Calculations with PBEsol in Quantum ESPRESSO are used to search 14 crystals that contain oxygen for a lattice thermal conductivity at 300 K of 32.04 W/(m K), within 2.00 W/(m K). One candidate is calculated at a time.

Earlier calculations provide the Debye temperature for each candidate. These values are given in the following table.

| candidate | structure | elastic Debye temperature (K) |
|---|---|---|
| KYO2 | R-3m | 473.1 |
| BPO4 | I-4 | 689.8 |
| SiGeO4 | Cmmm | 902.4 |
| Ba2MgWO6 | Fm-3m | 466.5 |
| Cs2HgO2 | I4/mmm | 138.1 |
| HfO2 | I4_1/amd | 335.9 |
| LaCuO2 | R-3m | 284.8 |
| ZnCO3 | R-3c | 554.3 |
| La2SO2 | P-3m1 | 373.4 |
| NbAlO4 | I-4m2 | 573.2 |
| KTaO3 | cubic perovskite | 608.1 |
| KLaO2 | R-3m | 356.2 |
| NaCoO2 | R-3m | 675.8 |
| CdP2O6 | P-31m | 645.0 |

For crystals that contain oxygen, earlier results indicate that the lattice thermal conductivity at 300 K is mostly higher where the Debye temperature is higher. This trend is used to select the next candidate. For La2SO2, the first candidate, the calculated lattice thermal conductivity at 300 K is 11.42 W/(m K). The result lies below the target, so KTaO3 is taken next because of its higher Debye temperature of 608.1 K. It gives 16.49 W/(m K). With the result too low, a candidate with a higher Debye temperature is selected, namely SiGeO4 at 902.4 K. It yields 47.76 W/(m K). From a straight line through the previous two results, the target should lie at a Debye temperature of about 754.5 K. The nearest remaining crystal, BPO4 at 689.8 K, gives 47.40 W/(m K). Since the result exceeds the target, the next candidate should have a lower Debye temperature. This is CdP2O6 (645.0 K), which gives 16.50 W/(m K). Since the result falls short of the target, the next candidate should have a higher Debye temperature. This is NaCoO2 (675.8 K), which gives 36.08 W/(m K). After six runs, no untried candidate lies within the expected range of Debye temperature, which runs from 645.0 K to 675.8 K. The nearest value recorded was 36.08 W/(m K), for NaCoO2. The search therefore ends here without a result.